The search concerned 15 crystals that contain cobalt. A maximum zone-centre phonon frequency without LO shift of 187.6 cm⁻¹, with a tolerance of 7.0 cm⁻¹, was to be found, and the candidates were calculated one at a time at the MACE-MPA-0 level with MACE 0.3.16. The candidates are listed below together with their mean nearest-neighbour distance, taken from earlier calculations.

```
candidate     structure  mean nearest-neighbour distance (Å)
Ti7CoCu8           Pmm2                                 2.55
CoRuSi4            C2/m                                 2.33
Co3NiCu4         P4/mmm                                 2.49
CoRu               P2/m                                 2.55
CoRh          CsCl type                                 2.56
CoNiCu2            Cmmm                                 2.49
MnAlCo2         Heusler                                 2.48
CoPtSn4          P4/mmm                                 2.73
Co2CuP2I2         F-43m                                 2.35
TiFeCoNi           Pmm2                                 2.53
CoPdGe         P6_3/mmc                                 2.51
Fe3CoNi8           P2/m                                 2.50
ZrCoBi     half-Heusler                                 2.69
Co3Au3Sn2          Amm2                                 2.62
HfCoNiSi2         I-4m2                                 2.38
```

In earlier results for crystals that contain cobalt, candidates with a larger mean nearest-neighbour distance mostly showed a lower maximum zone-centre phonon frequency without LO shift. The search is directed accordingly.

The search was started with TiFeCoNi. Its maximum zone-centre phonon frequency without LO shift was found to be 266.0 cm⁻¹.

The value exceeds the target. Accordingly, Co3Au3Sn2, whose mean nearest-neighbour distance is larger at 2.62 Å, was calculated next and yielded 214.7 cm⁻¹.

A linear estimate from the last two results placed the target at a mean nearest-neighbour distance of about 2.67 Å. The nearest candidate left was ZrCoBi (2.69 Å), which gave 222.2 cm⁻¹.

Against expectation, the value for ZrCoBi lies further from the target. Evidently the mean nearest-neighbour distance does not determine the outcome alone. The search was continued. Since the last result was too high, a candidate with a larger mean nearest-neighbour distance was taken. For CoPtSn4 (2.73 Å), 185.5 cm⁻¹ was obtained.

The target of 187.6 cm⁻¹ is thus met within the tolerance, and the search is concluded after four runs.